At which share of Ni replaced by Co does the lattice parameter a of AlNi (CsCl type) reach 2.880 Å, within 0.002 Å? This is answered here by calculations with PET-OMat-S in UPET 0.3.1. Calculations are available only at the following settings: 0, 25, 50, 75 and 100 %.

A first calculation at 75 % yields 2.862 Å. This is too low, and with only one run it is not yet clear which way to go. A second run is therefore made at 100 %, giving 2.851 Å. The last two results, joined by a straight line, reach the target at about 34 %. Taking the nearest available setting, 25 %, gives 2.880 Å. The value is within the tolerance, which completes the search after three runs.

The complete set of runs described here is given in the table that follows, in chronological order.

| share replaced (%) | a (Å) |
|---|---|
| 75 | 2.862 |
| 100 | 2.851 |
| 25 | 2.880 |